**CdTe (zinc blende): the share of Cd replaced by Zn that gives a chosen volume per atom**

For CdTe (zinc blende), the share of Cd replaced by Zn is sought at which the volume per atom equals 29.3 Å³ to within 0.3 Å³. The runs use r2SCAN in the unnamed code. Calculations can be done at 0, 25, 50, 75 and 100 % and at no other setting.

At 100 %, the first run gives 28.6 Å³. A value that is too low at the outermost setting leaves a single direction open. The search therefore continues with 50 % and obtains 31.8 Å³. With the target between the values at 50 % and 100 %, the setting 75 % is chosen next. It gives 30.2 Å³. Both 75 % and 100 % miss 29.3 Å³, although the target lies between their results and no setting exists between them. The best available choice is 100 %, which gives 28.6 Å³. A linear estimate puts the crossing near 89 %.